## Finding the share of Se replaced by Te that gives Pt3Se4S2 (R3) a chosen mean nearest-neighbour distance

At what share of Se replaced by Te does the mean nearest-neighbour distance of Pt3Se4S2 (R3) come to 2.51 Å, within 0.01 Å? Calculations with PBEsol in VASP 6.6.1 answer this. The available settings are limited to 0, 25, 50, 75 and 100 %.

Starting at 75 %, the result is 2.54 Å. Since the value is too high and one run shows no direction, we add a run at 25 %. It comes out at 2.47 Å.

From a straight line through the previous two runs, the estimate is about 54 %. The next run is at 50 %, as near to it as we can get, giving 2.51 Å. The result is close enough to the target, so we are done after three runs.